Search over the strain along [100] under uniaxial stress for a desired transverse strain of ZnCdO2 (P-4m2)

We want to find the strain along [100] under uniaxial stress at which ZnCdO2 (P-4m2) has a transverse strain of −0.57 %, allowing a tolerance of 0.06 %. The calculations use PBEsol in VASP. Only the settings -1.5, -0.75, +0.75 and +1.5 % were available for the runs.

A first calculation at −1.5 % gives a value of 0.56 %. Because a crystal that is stretched in one direction usually shrinks across it, a result that is too high tells us which side of the range to try next. We therefore choose +0.75 % and obtain −0.28 %. Based on a linear estimate through the last two runs, the target should lie at about +1.53 %. At +1.5 %, the nearest available setting, the result is −0.57 %. This lies within the tolerance, which completes the search.